Data for crystals that contain scandium: locating a given effective hole mass

Among 8 crystals that contain scandium, one with an effective hole mass of 0.74 mₑ is wanted, to within 0.06 mₑ. The effective hole mass is obtained for each candidate in turn with optB86b-vdW, using VASP. The geometries were taken from an earlier relaxation with r2SCAN.

The following table lists the band gap of the candidates, drawn from calculations carried out earlier.

| candidate | structure | band gap (eV) |
|---|---|---|
| Sc3Al2InN6 | Cm | 1.26 |
| LaScO3 | P3m1 | 3.51 |
| ScAlN2 | Cm | 0.78 |
| ScInN2 | Cm | 1.44 |
| ScZnInO4 | R3m | 1.82 |
| ScAlO3 | Imma | 3.49 |
| YScAl2O6 | Imm2 | 3.82 |
| ScAl3O6 | Cm | 4.30 |

Earlier results for crystals that contain scandium show that those with a larger band gap mostly have a larger effective hole mass. This trend, which holds for crystals that contain scandium, guides the choice of candidates.

1. For ScAlN2, the first candidate, the effective hole mass comes out at 0.48 mₑ.
2. The value is too low. A crystal with a larger band gap is taken next, Sc3Al2InN6 (1.26 eV), and gives 0.60 mₑ.
3. Joining the last two results by a straight line gives a band gap of about 1.82 eV for the target. ScZnInO4, with 1.82 eV, is the closest of those remaining and gives 1.97 mₑ.
4. A linear estimate based on the last two results puts the required band gap at about 1.32 eV. The nearest candidate left is ScInN2, with 1.44 eV, and the calculation gives 0.72 mₑ.

This is the crystal sought, as its value is close enough to 0.74 mₑ.